Which of 10 films that contain tin has an electron affinity of 3.12 eV, give or take 0.10 eV? To answer this, we calculate the electron affinity of one candidate after another, using PBEsol in Quantum ESPRESSO. From earlier calculations we know the mean nearest-neighbour distance of each candidate, and these values are collected in the table that follows.

```
candidate          crystal structure    film  mean nearest-neighbour distance (Å)
Sn3N4(0001)                   P6_3/m   8.6 Å                                 2.01
La2CdSnO6(001)                P2_1/c   9.0 Å                                 2.13
TiSnO4(100)                   Pmn2_1   4.6 Å                                 1.87
ZnSn2O3(100)                    C2/m   8.9 Å                                 2.04
SnSiO4(010)                   P2_1/c   4.6 Å                                 1.76
CaSnO3(0001)                     R-3  10.2 Å                                 2.10
Sr2TiSnO6(100)                  I4/m  11.2 Å                                 2.04
SnPb2Te2Se(11-20)              P-3m1   4.4 Å                                 2.87
CsRbSnF6(11-20)                 P3m1   9.3 Å                                 2.18
Cs2SnCl6(111)                  Fm-3m  11.9 Å                                 2.70
```

For films that contain tin, earlier results suggest that a larger mean nearest-neighbour distance mostly goes with a smaller electron affinity. This trend helps us decide which candidate to try next.

1. The first candidate is CaSnO3(0001), and the calculation gives 1.37 eV.
2. Because the value is below the target, we look for a smaller mean nearest-neighbour distance and take SnSiO4(010) (1.76 Å). Its result is 5.90 eV.
3. From the last two results, a linear estimate gives a mean nearest-neighbour distance of roughly 1.97 Å. Among the candidates left, Sn3N4(0001) is nearest with 2.01 Å. The result is 5.74 eV.
4. The result lies above the target. Following the rule of thumb, we pick a crystal whose mean nearest-neighbour distance is larger, namely ZnSn2O3(100) (2.04 Å), and obtain 3.06 eV.

The search among the crystals is complete, since this one meets the target of 3.12 eV.